# Target lattice parameter a for Ga2In3Sb5 (C2): search over share of In replaced by Al

The aim is to find the share of In replaced by Al at which Ga2In3Sb5 (C2) has a lattice parameter a of 14.022 Å, to within 0.020 Å. Calculations use PBEsol in VASP 6.6.1. We can run the calculation at 0, 33.3, 66.7 and 100 %, but not at any other setting.

We start at 100 % and obtain 13.743 Å. Run one was made at the edge of the available settings. Its value was too low, which leaves settings on one side only. Setting 33.3 % comes next and gives 14.014 Å. That meets the target of 14.022 Å within the tolerance. The search ends after two runs.